## Search for the biaxial strain in the (0001) plane that gives NbVN2 (P3m1) a target strain normal to the plane

At which biaxial strain in the (0001) plane does NbVN2 (P3m1) have a strain normal to the plane of 0.455 %? A deviation of up to 0.040 % is accepted. The search uses PBE calculations run in Quantum ESPRESSO. Runs are possible only at the following settings: -1, -0.5, +0.5 and +1 %.

The first setting is −0.5 %. It yields 0.211 %.

Status: the value is too low. Known relation: a crystal that is stretched in a plane usually gets thinner across it. Next setting: −1 %. Result: 0.427 %.

The condition is fulfilled. No further runs are needed.